At which pressure does AuBiSe2 (P3m1) have a density of states near the Fermi level of 0.307 states/eV per atom? A deviation of up to 0.010 states/eV per atom is accepted. The search uses PBEsol calculations run in GPAW. The set of accessible settings is limited to 0, 2, 4 and 8 GPa.

The search starts at 0 GPa. The result is 0.253 states/eV per atom. The first run used a setting at one end of the range. Its result was too low. Only settings on one side now remain. The next run uses 2 GPa. It gives 0.273 states/eV per atom. Drawing a straight line through the last two runs puts the target at about 5.4 GPa. The run is made at 4 GPa, as close as possible. It gives 0.343 states/eV per atom. The search ends without a match. The target, 0.307 states/eV per atom, falls between the results for 2 GPa and 4 GPa. These two settings are adjacent. Neither lies within the tolerance. The best result is 0.273 states/eV per atom, obtained with 2 GPa. Interpolating linearly gives about 3.0 GPa.